# Finding a crystal with a target maximum zone-centre phonon frequency without LO shift among crystals of three elements

Goal: find, among 10 crystals of three elements, one with a maximum zone-centre phonon frequency without LO shift of 621 cm⁻¹ (±30 cm⁻¹). Each candidate is calculated in turn with SevenNet-0 in SevenNet 0.13.0. Known mean atomic mass of each candidate:

```
candidate          mean atomic mass (u)
Si3CO8 (C2)                        18.7
ZrWO5 (Amm2)                       50.7
Al3In2N5 (Immm)                    38.1
CoAuSn8 (C222)                    120.6
CoRe2B2 (P4/mbm)                   90.6
In5Sb2As3 (Imm2)                  104.2
LiErAg2 (P4/mmm)                   97.5
Cs3AlF6 (Fm-3m)                    54.0
MgTa2O6 (P-42_1m)                  53.6
CaCu2Sn2 (P4/nmm)                  80.9
```

Among crystals of three elements, those with a higher mean atomic mass have mostly had a lower maximum zone-centre phonon frequency without LO shift in earlier results. That guides which candidate to try.

1. I started with CoAuSn8. Its maximum zone-centre phonon frequency without LO shift comes out as 161 cm⁻¹.
2. Fell short. Next, CaCu2Sn2, whose mean atomic mass is lower at 80.9 u, gives 193 cm⁻¹.
3. As the value fell short of the target, Al3In2N5, whose mean atomic mass is lower at 38.1 u, was calculated next and gave 631 cm⁻¹.

This crystal fits, so the search stops.